**In3P2N (Pm): the volume per atom as a function of the share of In replaced by Al**

At which share of In replaced by Al does the volume per atom of In3P2N (Pm) reach 20.79 Å³, within 0.40 Å³? Calculations with PBEsol in SIESTA are used to find out. The accessible settings are limited to 0, 33.3, 66.7, 83.3 and 100 %.

At 100 %, the starting point, the result is 16.62 Å³. A value too low at the extreme setting leaves settings on one side only. Of these, 66.7 % comes next. Its result is 18.42 Å³. By a linear estimate from the two most recent runs, the target lies at about 23 %. At 33.3 %, the nearest available setting, the result is 19.95 Å³. The last two runs, joined by a straight line, meet the target near 15 %. Of the available settings, 0 % is closest. It gives 22.06 Å³. The target of 20.79 Å³ falls between the results of the neighbouring settings 0 % and 33.3 %. Both results lie outside the tolerance, so no setting is found. Of the two, 33.3 % comes closest, with 19.95 Å³. Interpolating linearly gives about 20 %.